I look for the pressure that gives TaB2 (P6/mmm) a lattice parameter c of 3.3059 Å, within 0.0020 Å. Method: SCAN, run in GPAW 26.7.0. I can only run the calculation at 0, 2, 4 and 6 GPa.

I begin with 2 GPa and get 3.3019 Å.
Current result: too low. Because pressure usually shortens the lattice parameters, the next setting is 0 GPa. It gives 3.3095 Å.
Neither 0 GPa nor 2 GPa is within the tolerance, although the target falls between their results. Closest: 0 GPa, giving 3.3095 Å. Linear interpolation puts 3.3059 Å at about 0.9 GPa.